The question taken up next concerns SiGe5Sn2 (Pm): which strain along [100] under uniaxial stress gives it a mean nearest-neighbour distance of 2.5183 Å, to within 0.0010 Å? It is settled by calculations with PBE+D3(BJ) in CP2K 2026.2. Calculations are available at 0, +1.5, +3 and +4.5 % and at no other settings.

We begin at +4.5 %, where the calculation yields 2.5243 Å.

With the current result too high, the next step follows from the fact that stretching a crystal usually moves its atoms apart. That step is +1.5 %, and its value is 2.5112 Å.

The linear estimate from the last two runs is about +3.1 %, and the nearest available setting, +3 %, yields 2.5178 Å.

Here the result agrees with the target of 2.5183 Å to within the tolerance, and the search closes after three runs.